Searching crystals that contain strontium for a target bulk modulus

Out of 12 crystals that contain strontium, we want one whose bulk modulus comes to 27 GPa, with a tolerance of 3 GPa. The bulk modulus is computed with PBE in GPAW 26.7.0, one candidate after another.

The table below lists the formation energy of each candidate, taken from earlier calculations.

\begin{tabular}{lrr}
\hline
candidate & structure & formation energy (eV/atom) \\
\hline
Sr2ClF3 & R3m & -3.533 \\
BaSrCl4 & Pmmn & -2.579 \\
Sr2CaO3 & P-3m1 & -2.755 \\
Ba2SrO3 & P-3m1 & -2.524 \\
SrZrTiPbO6 & Pmm2 & -2.785 \\
BaSrPb6 & Fm-3m & -0.368 \\
SrHg & CsCl type & -0.541 \\
BaSrZr2O6 & Fm-3m & -3.272 \\
SrO & rock salt & -2.703 \\
SrPbF4 & R-3m & -3.136 \\
SrCdPCl & Pmm2 & -0.989 \\
BaSrCa4F12 & C2/m & -3.868 \\
\hline
\end{tabular}

We can use a trend from earlier results here. For crystals that contain strontium, those with a higher formation energy mostly have a lower bulk modulus.

For BaSrCa4F12, the first crystal we try, the result is 70 GPa. Since the result is too high, the next candidate should have a higher formation energy. We take Ba2SrO3 (−2.524 eV/atom) and get 73 GPa. The result for Ba2SrO3 breaks the rule of thumb, a reminder that the formation energy is not the only factor. The search continues. We are above the target. The next crystal, SrCdPCl, has a higher formation energy (−0.989 eV/atom) and gives 32 GPa. Drawing a straight line through the last two points, we expect the target near a formation energy of −0.802 eV/atom. We pick SrHg (−0.541 eV/atom), the nearest remaining, and get 28 GPa. This crystal meets the target of 27 GPa within the tolerance, so we stop after four runs.